Among crystals that contain niobium, a crystal with the right formation energy

Which of 10 crystals that contain niobium has a formation energy of -0.8163 eV/atom, within 0.1000 eV/atom? To find out, the formation energy is calculated with PBE in GPAW, one candidate at a time.

What is known beforehand is the mean atomic mass of each crystal, listed in the table below.

| candidate | structure | mean atomic mass (u) |
|---|---|---|
| NaNbCrS4 | P2/m | 42.30 |
| TaNbW12 | Cmmm | 177.14 |
| SrSc2NbO6 | R32 | 36.64 |
| HfNbO4 | I-4m2 | 55.90 |
| NbCr | R-3m | 72.45 |
| Nb2WCN2 | Imm2 | 68.28 |
| NbVCrN3 | P-62m | 39.64 |
| TaNbBi2 | Pc | 172.95 |
| HfTa2NbSi4 | Pmm2 | 93.20 |
| KNbO3 | Amm2 | 36.00 |

Among crystals that contain niobium, the mean atomic mass and the formation energy tend to rise together in earlier results, so a higher mean atomic mass points to a higher formation energy. This helps decide where to look.

1. The calculation begins with TaNbW12 and returns -0.0442 eV/atom.
2. That is too high, so the next candidate should have a lower mean atomic mass: TaNbBi2, with 172.95 u. It gives 0.4111 eV/atom.
3. With TaNbBi2, the value went the wrong way, which shows that the mean atomic mass is not the only thing that matters. Even so, the search carries on. Being too high, the result points towards a lower mean atomic mass, so HfTa2NbSi4 is tried next. Its mean atomic mass is 93.20 u, and it yields -0.3217 eV/atom.
4. On a linear estimate from the last two results, the target lies at a mean atomic mass near 39.37 u. NbVCrN3, with 39.64 u, is the closest of the remaining crystals and gives -0.8582 eV/atom.

NbVCrN3 meets the target with -0.8582 eV/atom, after four runs.